**Finding a target shear modulus in crystals of space group Cm that contain nitrogen**

Goal: among 10 crystals of space group Cm that contain nitrogen, find one whose shear modulus is 239.71 GPa within 5.00 GPa. Calculations use PET-OMat-S in UPET 0.3.1, one crystal at a time.

Earlier calculations give the volume per atom of each candidate. They are listed below.

| candidate | volume per atom (Å³) |
|---|---|
| AlIn6As5N2 | 24.2 |
| GaIn2N3 | 14.5 |
| YScAl8In2N12 | 12.2 |
| Hf2NbVN4 | 11.0 |
| TiTa5C2N4 | 11.6 |
| YSc4InN6 | 12.3 |
| Al3GaIn4N8 | 13.3 |
| Ta5WC2N4 | 11.6 |
| AlWMo2N4 | 12.3 |
| Ta2W4C3N3 | 10.7 |

For crystals of space group Cm that contain nitrogen, those with a larger volume per atom mostly have a lower shear modulus. We use this to choose the next candidate.

We start with AlWMo2N4, which gives 53.45 GPa. Below target. Ta2W4C3N3 has a smaller volume per atom, 10.7 Å³, and gives 239.80 GPa. That matches 239.71 GPa. The search ends after two runs.